**Search over strain along [0001] under uniaxial stress for a target transverse strain of InN (wurtzite)**

Runs with PET-OMat-S in UPET were carried out on InN (wurtzite) to find the strain along [0001] under uniaxial stress that gives a transverse strain of 0.16 %, within 0.03 %. The runs are limited to -1, -0.5, +0.5 and +1 %, and no other settings can be calculated.

A first run was made at +0.5 %, giving -0.12 %. The value obtained so far is too low. Since a crystal that is stretched in one direction usually shrinks across it, the next run is made with -1 %, which gives 0.28 %. A linear estimate from the last two runs places the target near -0.55 %. The closest available setting is -0.5 %, where 0.15 % was obtained. As the target is reached within the tolerance, the search is stopped. Three runs were made in all.